Search over pressure for a chosen mean nearest-neighbour distance of InN (wurtzite)

For InN (wurtzite), the pressure that gives a mean nearest-neighbour distance of 2.1412 Å, within 0.0010 Å, is sought with PBEsol calculations in GPAW. Only the settings 0, 1.5, 3 and 4.5 GPa are available for runs.

Starting at 4.5 GPa gives 2.1315 Å.

It is known that pressure usually brings the atoms closer together. With the current value too low, the next setting is 1.5 GPa, giving 2.1456 Å.

On a straight line through the last two points, the target lies at about 2.4 GPa. A run at the nearest setting, 3 GPa, gives 2.1384 Å.

The target of 2.1412 Å lies between the results for 1.5 GPa and 3 GPa, the two neighbouring settings, and is matched by neither within tolerance, so no setting is found. 3 GPa is closest, with 2.1384 Å. A linear estimate between them gives about 2.4 GPa.

Every run described, listed in order:

| pressure (GPa) | mean nearest-neighbour distance (Å) |
|---|---|
| 4.5 | 2.1315 |
| 1.5 | 2.1456 |
| 3 | 2.1384 |